**Finding the pressure at which LiBr (rock salt) reaches a target entropy at 298 K**

At which pressure does the entropy at 298 K of LiBr (rock salt) reach 27.81 J/(K·mol of atoms), within 0.40 J/(K·mol of atoms)? Calculations with PET-OMAD-S in UPET answer this. Runs can only be done at 0, 5, 10 and 15 GPa. Nothing in between is available.

At 10 GPa, the first calculation yields 29.21 J/(K·mol of atoms). The value is above the target. To find the direction, a second run is made at 5 GPa, giving 31.73 J/(K·mol of atoms). A straight line through the last two runs reaches the target at about 12.8 GPa. The nearest available setting is 15 GPa, which gives 27.67 J/(K·mol of atoms). This meets the tolerance, which ends the search after three runs.